## How to search crystals of space group Cmmm for a target degree of spin polarisation near the Fermi level

The task is to pick, from 10 crystals of space group Cmmm, a crystal whose degree of spin polarisation near the Fermi level is 68.5 %, give or take 3.0 %. Each candidate is calculated in turn with PBE, using SIESTA 5.4.2. These calculations did not relax the structures themselves. The structures had already been relaxed with PBEsol.

Before we start, it helps to look at the known mean atomic mass of each candidate, listed below.

| candidate | mean atomic mass (u) |
|---|---|
| TaCrO4 | 49.49 |
| Fe2CoRh | 68.38 |
| TaCrTe4 | 123.89 |
| MnMo | 75.44 |
| IrRu | 146.64 |
| VCrO4 | 27.82 |
| TaCrSe4 | 91.47 |
| Mn2Co2N | 48.35 |
| TaCrS4 | 60.20 |
| VFeO4 | 28.46 |

When we choose among the candidates, a pattern from earlier results helps. In crystals of space group Cmmm, those with a higher mean atomic mass mostly have a lower degree of spin polarisation near the Fermi level.

Our first choice is TaCrTe4, and the calculation gives 29.5 %.

Since the value is too low, a crystal with a lower mean atomic mass is chosen next. This is TaCrS4, with 60.20 u, and it gives 50.5 %.

Too low, so next comes VFeO4 with a lower mean atomic mass of 28.46 u, giving 70.2 %.

This matches the target of 68.5 %, so this crystal is the one we were looking for. The search took three runs.